Matching a given density among crystals of space group I4/mmm

The aim is to find which of 10 crystals of space group I4/mmm has a density of 4.830 g/cm³, within 0.300 g/cm³. The density is calculated for one candidate at a time with RPBE in SIESTA 5.4.2. The mean atomic mass of each candidate is already known and is listed below.

<table>
<tr><th>candidate</th><th>mean atomic mass (u)</th></tr>
<tr><td>Hf2Pd</td><td>154.47</td></tr>
<tr><td>Zr2Au</td><td>126.47</td></tr>
<tr><td>LaAl4</td><td>49.37</td></tr>
<tr><td>YNi2B2C</td><td>39.99</td></tr>
<tr><td>TiAl3</td><td>32.20</td></tr>
<tr><td>Al3W</td><td>66.20</td></tr>
<tr><td>Sr2Ti2Sb2OF2</td><td>63.17</td></tr>
<tr><td>TiAl2W</td><td>71.42</td></tr>
<tr><td>Nb2O5</td><td>37.97</td></tr>
<tr><td>Zr2Cu</td><td>82.00</td></tr>
</table>

Earlier results for crystals of space group I4/mmm show that a higher mean atomic mass mostly goes with a higher density. This tendency guided the choice of candidates.

The first calculation, for LaAl4, yields a density of 3.800 g/cm³.

The value falls short of the target. The next candidate therefore has a higher mean atomic mass: Sr2Ti2Sb2OF2, at 63.17 u, which gives 5.010 g/cm³.

Its value lies within the tolerance, and it is thus the crystal sought.